Target for Sn2SeS3 (Ima2): an in-plane stress of 0.4 GPa, within 0.1 GPa. I vary the biaxial strain in the (001) plane and calculate each setting with PBE in GPAW. My calculations are restricted to -1, -0.5, +0.5 and +1 %, so the answer has to come from those runs.

At −0.5 % the first run gives −0.4 GPa. The value so far is too low. Since more stretching needs more tensile stress, I moved to +1 %, which gives 0.8 GPa. Drawing a straight line through the last two results, I expect the target near +0.50 %. I run the closest setting, +0.5 %, and get 0.4 GPa. That is inside the tolerance, and I need no further runs.

Below is each run from the steps above, kept in the order I carried them out.

```
strain (%)  in-plane stress (GPa)
−0.5                         −0.4
1                             0.8
0.5                           0.4
```